### Hunting through crystals that contain iodine for a target volume per atom

I had 8 crystals that contain iodine and wanted one with a volume per atom of 44.2 Å³, give or take 0.9 Å³. Using PBEsol in VASP, I calculated the volume per atom for one candidate after another. The mean atomic mass is already known for all candidates, as listed here:

| candidate | mean atomic mass (u) |
|---|---|
| H2CI2 (Fmm2) | 53.57 |
| BaSrI4 (P4/mmm) | 122.09 |
| CuI (P4/nmm) | 95.22 |
| CuAgI2 (I-42d) | 106.30 |
| NaI (NiAs type) | 74.95 |
| KMgI3 (cubic perovskite) | 88.82 |
| Cs2IBr (R-3m) | 118.16 |
| CuI (rock salt) | 95.22 |

In earlier results for crystals that contain iodine, a higher mean atomic mass is mostly paired with a larger volume per atom. I used that pattern to decide which candidate to try. First up is H2CI2, with a volume per atom of 21.5 Å³. The value is too low, so the next candidate has a higher mean atomic mass: CuAgI2, at 106.30 u, giving 29.6 Å³. Falling short of the target, I turned to a crystal with a higher mean atomic mass, BaSrI4 at 122.09 u. It gives 43.9 Å³. With this, the search is over: this crystal is the one I was after.